Among 16 crystals that contain zinc, a crystal with a Debye temperature of 185.84 K, within 10.00 K, was sought by calculating the Debye temperature of one candidate after another with PET-MAD-S 1.6 in UPET 0.3.1. The following table lists the candidates with their previously known mean atomic masses.

| candidate | structure | mean atomic mass (u) |
|---|---|---|
| ZnCd2Se3 | I-4m2 | 88 |
| ZnCdAsI | R3m | 95 |
| ZnAlAsS | R3m | 50 |
| LiZnPSe4 | I-4 | 60 |
| Na6ZnGa2 | R-3m | 38 |
| LaZn3Si2 | P6/mmm | 65 |
| Zn5Cd2Te7 | R3m | 103 |
| Li2ZnAl | F-43m | 27 |
| ZnS2 | Pa-3 | 43 |
| ZnSnSeS | P4/mmm | 74 |
| MgZnHgTe3 | P3m1 | 112 |
| Li5Zn | P-62m | 17 |
| HfZn3AlGa2 | C2/c | 77 |
| MgZn3Si4N8 | P1 | 28 |
| Zn7Te5SeS | Cm | 86 |
| Zn2HgTe2Se | P3m1 | 111 |

For crystals that contain zinc, earlier calculations indicate that the Debye temperature is mostly lower where the mean atomic mass is higher. The search made use of this.

The initial candidate, Li5Zn, has a calculated Debye temperature of 325.98 K. The value being too high, the search turns to ZnS2, which has a higher mean atomic mass (43 u). Its calculated value is 396.01 K. For ZnS2, the value went in the opposite direction to that expected, so the mean atomic mass alone does not determine the outcome. Since the value exceeds the target, the next candidate is Zn7Te5SeS, whose mean atomic mass is higher at 86 u. Its result is 245.31 K. From the last two results, a linear estimate points to a mean atomic mass of about 103 u. Among the crystals not yet calculated, Zn5Cd2Te7 lies nearest, at 103 u, and gives 201.20 K. A linear estimate from the two latest results places the target near a mean atomic mass of 109 u. The nearest remaining crystal is Zn2HgTe2Se (111 u), which yields 192.30 K. Its result meets the target of 185.84 K within the tolerance, which identifies it as the crystal sought.